## The pressure at which HfPd5 (F-43m) reaches a target mean nearest-neighbour distance

We searched for the pressure at which the mean nearest-neighbour distance of HfPd5 (F-43m) equals 2.7146 Å to within 0.0020 Å. All runs used PET-OMat-S as implemented in UPET 0.3.1. Calculations are available only at 0, 2.5, 5 and 10 GPa.

The initial run at 2.5 GPa resulted in 2.7278 Å. So far the result is too high. It is known that pressure usually brings the atoms closer together. The search therefore moves to 5 GPa. There the value is 2.7153 Å. This lies within the tolerance of the target value. No further runs are needed.